Using r2SCAN in VASP, we search for the share of P replaced by Sb at which the transverse speed of sound of InP (zinc blende) equals 2.24 km/s, give or take 0.04 km/s. Since calculations could be done at 0, 25, 50, 75 and 100 % only, the question must be answered among these values.

The search opens with a run at 75 %, which gives 2.10 km/s. We are below the target, but one result is not enough to fix the direction. A run at 50 % gives 2.25 km/s. Since this is within the tolerance of the target value, the search is complete after two runs. If we interpolate between the runs, we find that precisely 2.24 km/s corresponds to about 51.7 %.